We determine the strain along [100] under uniaxial stress at which SiO2 (rutile) has a maximum zone-centre phonon frequency without LO shift of 932 cm⁻¹. The tolerance is 1 cm⁻¹. Calculations use PBEsol as implemented in Quantum ESPRESSO. Calculations are available only at -3, -2, -1 and 0 %.

The initial setting is −2 %. It yields 938 cm⁻¹.

The first value is too high. To learn which way to move, we run at −1 %. This gives 932 cm⁻¹. The target, 932 cm⁻¹, is thus met within the tolerance. In total the search took two runs.